The task was to find which of 10 crystals of three elements had a longitudinal speed of sound of 7.440 km/s, within 0.200 km/s. The longitudinal speed of sound was calculated with PBEsol in VASP 6.6.1 for one candidate at a time. Earlier calculations had given the volume per atom for every candidate. The values were as follows.

| candidate | structure | volume per atom (Å³) |
|---|---|---|
| Ba2TeS5 | Cmm2 | 24.680 |
| KPdF3 | cubic perovskite | 15.058 |
| YGaO3 | cubic perovskite | 10.897 |
| Mg3Te2Se | Imm2 | 30.782 |
| BaSrH4 | P4/mmm | 18.360 |
| Li6H5F | C2/m | 7.949 |
| DyPtBi | half-Heusler | 24.666 |
| NbCu3Se4 | I-42m | 21.231 |
| TaNbN2 | Pmm2 | 10.652 |
| HgCdTe2 | P-4m2 | 34.431 |

Previous results for crystals of three elements pointed to a lower longitudinal speed of sound in those with a larger volume per atom, and this served as the guide for the search.

The search began with Ba2TeS5. Its longitudinal speed of sound was calculated as 4.085 km/s. With the result too low, we chose TaNbN2, whose volume per atom of 10.652 Å³ was smaller. Its calculation gave 7.578 km/s. This was the crystal in question, found after two runs.